## Search over strain along [11-20] under uniaxial stress for a target maximum zone-centre phonon frequency without LO shift of LiNbO2 (P6_3/mmc)

At which strain along [11-20] under uniaxial stress does the maximum zone-centre phonon frequency without LO shift of LiNbO2 (P6_3/mmc) come to 728.9 cm⁻¹, within 1.0 cm⁻¹? Runs with r2SCAN+D3(BJ)-ATM in the unnamed plane-wave code were made to find out. The set of settings was fixed in advance at -3, -2, -1 and 0 %, so runs could be made at these values only.

At 0 %, the first run gave 720.8 cm⁻¹. With the first run already at the end of the available settings and its result too low, only one side was left to search. The run at -2 % followed and gave 730.7 cm⁻¹. With the target between the values at -2 % and 0 %, the next run was placed at -1 %. It gave 725.7 cm⁻¹. No setting met the tolerance. The target of 728.9 cm⁻¹ lay between the results for the neighbouring settings -2 % and -1 %, but neither was close enough. The closer of the two was -2 %, with 730.7 cm⁻¹. A straight line between the two results reached the target at about -1.6 %.